NaInO (P4/mmm): biaxial strain in the (001) plane required for a target mean nearest-neighbour distance

For NaInO (P4/mmm), the biaxial strain in the (001) plane giving a mean nearest-neighbour distance of 2.275 Å within 0.001 Å is located with PBEsol calculations in VASP. Computations were restricted to -2.4, -1.2, 0, +1.2 and +2.4 %.

The first run, at 0 %, gives 2.271 Å. The value so far is too low. Since stretching a crystal usually moves its atoms apart, the next setting is +2.4 %, which gives 2.283 Å.

A linear estimate from the last two runs puts the target at about +0.8 %. The nearest setting available is +1.2 %, which gives 2.277 Å. The target of 2.275 Å falls between the results for 0 % and +1.2 %, two adjacent settings, and no available setting reaches it within tolerance. The closest run is +1.2 %, giving 2.277 Å. Straight-line interpolation puts the target at roughly +0.8 %.

The table below gives every run in chronological order.

| strain (%) | mean nearest-neighbour distance (Å) |
|---|---|
| 0 | 2.271 |
| 2.4 | 2.283 |
| 1.2 | 2.277 |